Using PET-MAD-S 1.6 in UPET, calculate the maximum zone-centre phonon frequency without LO shift of 14 crystals of three elements one by one until one comes to 191 cm⁻¹ within 20 cm⁻¹.

Volume per atom for each candidate, from earlier calculations:

```
candidate         structure  volume per atom (Å³)
In5Te3S2             I4/mmm                 27.28
La2CdPd2             P4/mbm                 24.72
Ta5VC6                P-3m1                 10.74
ScInN2               P4/nmm                 11.94
RbCdF3     cubic perovskite                 17.13
InWAs3                 R-3c                 21.86
Lu2InN3               P-3m1                 12.93
TiTaSi2                  Pm                 15.27
TiMoC                 I-4m2                 12.86
Cs2NaBr3              P-3m1                 39.69
Zn3Pt3Sn2              Pmm2                 17.12
Hg4SeS3                Pmm2                 27.01
Ga4As3F3                 C2                 18.74
AlGaSe3                C2/m                 22.45
```

Earlier results for crystals of three elements show that those with a larger volume per atom mostly have a lower maximum zone-centre phonon frequency without LO shift. Used this to choose the next candidate.

1. Began with Ga4As3F3 and got 465 cm⁻¹.
2. Result above target. Next candidate Hg4SeS3, whose volume per atom of 27.01 Å³ is larger. It gives 265 cm⁻¹.
3. The last two results, joined by a straight line, meet the target at a volume per atom of about 30.07 Å³. Of the remaining crystals, In5Te3S2 (27.28 Å³) is closest. It gives 198 cm⁻¹.

This crystal meets the target of 191 cm⁻¹. Search ended after three runs.